Finding a prescribed longitudinal speed of sound within crystals that contain sulfur

Using PET-OMat-S in UPET, we calculate the longitudinal speed of sound of one candidate after another from 15 crystals that contain sulfur until one comes within 0.09 km/s of 3.92 km/s. The table below gives the mean atomic mass of each candidate, which is known in advance.

```
candidate          mean atomic mass (u)
BeHgS2 (R3m)                       68.4
HgS (rock salt)                   116.3
GaCuSeS (P3m1)                     61.1
Mg5Zn3SeS7 (P3m1)                  38.8
Hg3TeS2 (P3m1)                    132.2
TiSnSe2S2 (Cm)                     64.8
Na2FeSnS4 (I-42m)                  43.6
Ga2CS (P3m1)                       45.9
CuAg2HgAs2S6 (P1)                  68.5
Mg5TeS4 (I-4m2)                    37.7
ZnS (wurtzite)                     48.7
In2Cu2TeS3 (C2)                    72.6
TiSn3S8 (R-3m)                     55.0
Nb2Pd3S8 (Pbam)                    58.6
PtGeTeS (R3m)                     106.8
```

Since earlier results for crystals that contain sulfur show the longitudinal speed of sound mostly to be lower when the mean atomic mass is higher, the candidates are chosen with this in mind.

Starting with Mg5TeS4, we obtain a longitudinal speed of sound of 5.37 km/s.

Since the value exceeds the target, the next candidate should have a higher mean atomic mass. This is PtGeTeS, at 106.8 u, which yields 3.47 km/s.

The result is below the target. We therefore move to a lower mean atomic mass and take In2Cu2TeS3 (72.6 u), which gives 4.17 km/s.

The search ends here without a match. Judging by the results so far and the rule that guided the search, the crystal sought should have a mean atomic mass between 72.6 u and 106.8 u, yet none of the candidates still untried falls in that range. The closest result was that of In2Cu2TeS3, at 4.17 km/s.